Task: find which of 12 crystals of three elements has an effective hole mass of 1.29 mₑ, within 0.05 mₑ. The effective hole mass is calculated for one candidate at a time with LDA in PySCF 2.15.1. The structures were relaxed beforehand with PBEsol. The minimum direct gap of every candidate is known from earlier calculations and is listed below.

```
candidate  structure  minimum direct gap (eV)
BaLiAs      P6_3/mmc                    0.868
GaAlN2         P-4m2                    2.881
Al2InAs3        P3m1                    0.686
YAlN2          P-4m2                    2.102
K3IO           Pm-3m                    0.999
Al5AsP4          I-4                    1.906
HfSi5N8        F-43m                    3.424
LaScO3          P3m1                    3.681
Cd4Te3Se       P-43m                    0.431
Al2AsP           R3m                    2.082
Al2InSb3        P3m1                    0.499
AlBP2           P3m1                    1.239
```

Earlier results for crystals of three elements indicate that those with a larger minimum direct gap mostly have a larger effective hole mass, and the search uses this.

First, YAlN2 is calculated. Its effective hole mass is 1.16 mₑ.

Next, with a larger minimum direct gap: GaAlN2 (2.881 eV), giving 0.51 mₑ.

GaAlN2 runs against the heuristic: its result lies further from the target. Other factors than minimum direct gap matter, so the search continues. To raise the result, LaScO3 is tried, with a larger minimum direct gap of 3.681 eV. It gives 1.86 mₑ.

From a straight line through the last two runs, the target lies near a minimum direct gap of 3.343 eV. HfSi5N8 (3.424 eV) is nearest among the rest and gives 1.27 mₑ.

This crystal is the match, found after four runs.